At which biaxial strain in the (0001) plane does the density of Cd2TeSe (R3m) reach 5.644 g/cm³, within 0.020 g/cm³? Calculations with PBE in VASP 6.6.1 answer this. The choice is limited to -3, -1.5, 0, +1.5 and +3 %, since runs are possible only there.

A first run at 0 % yields 5.434 g/cm³.

The value so far is too low. Since stretching a crystal usually lowers its density, the next setting is -3 %, which gives 5.636 g/cm³.

The search therefore ends, since the result is within the tolerance.